A hunt through selenium-doped crystals for a given substitution energy

Which of 12 selenium-doped crystals has a substitution energy of 5.1 eV, within 0.3 eV? We calculate the substitution energy for one candidate at a time, with r2SCAN in the unnamed plane-wave code.

Earlier calculations give the change in volume per atom of each candidate. The table lists them.

| candidate | crystal structure | defect | change in volume (%) |
|---|---|---|---|
| Ca2SiO4 | I4/mmm | Se-doped, cell of 35 atoms | 8.490 |
| InAs | zinc blende | Se-doped, cell of 32 atoms | 0.927 |
| ScVO4 | I4_1/amd | Se-doped, cell of 36 atoms | 4.317 |
| WP2 | C2/m | Se-doped, cell of 36 atoms | 0.950 |
| CdSiAs2 | I-42d | Se-doped, cell of 32 atoms | 0.884 |
| SrSiO3 | cubic perovskite | Se-doped, cell of 40 atoms | 11.024 |
| Ti4Bi2O11 | C2/m | Se-doped, cell of 34 atoms | 7.507 |
| InCuO2 | R-3m | Se-doped, cell of 28 atoms | 4.901 |
| K2BrClO6 | R3m | Se-doped, cell of 40 atoms | 0.321 |
| ZnAg2SiS4 | Pc | Se-doped, cell of 32 atoms | 0.888 |
| BeCd3S4 | P-43m | Se-doped, cell of 32 atoms | 0.894 |
| CuAsS | Pnma | Se-doped, cell of 24 atoms | 1.320 |

For selenium-doped crystals, earlier results point one way. When the change in volume per atom is larger, the substitution energy is mostly higher too. That helps decide which candidate to try.

Se-doped WP2 comes first. It gives 1.2 eV.

That is too low. So the next crystal should have a larger change in volume per atom. We pick Se-doped InCuO2, with 4.901 %. It gives 3.3 eV.

Draw a straight line through the last two points. It reaches the target at a change in volume per atom of roughly 8.288 %. Se-doped Ca2SiO4, at 8.490 %, is the closest match left. It gives 8.0 eV.

Fitting a straight line to the last two results gives a change in volume per atom of about 6.276 %. So Se-doped Ti4Bi2O11 is next, at 7.507 %. Its result is 5.1 eV.

That is close enough to 5.1 eV. The search among the crystals ends here.